The aim here is to find the share of Sb replaced by Bi at which MgAgSb (half-Heusler) attains a volume per atom of 22.6 Å³, to within 0.1 Å³. The answer comes from calculations with PET-OMAD-S, run in UPET. Calculations are available only at the following settings: 0, 25, 50, 75 and 100 %.

An initial run is made at 50 %, and it gives 23.4 Å³. Too high, then, though one run cannot tell which way to adjust. A second run at 75 % produces 23.9 Å³. A straight line through the previous two results meets the target at approximately 10 %. Running at the nearest available setting, 0 %, gives 22.6 Å³. The result falls within the tolerance, which concludes the search.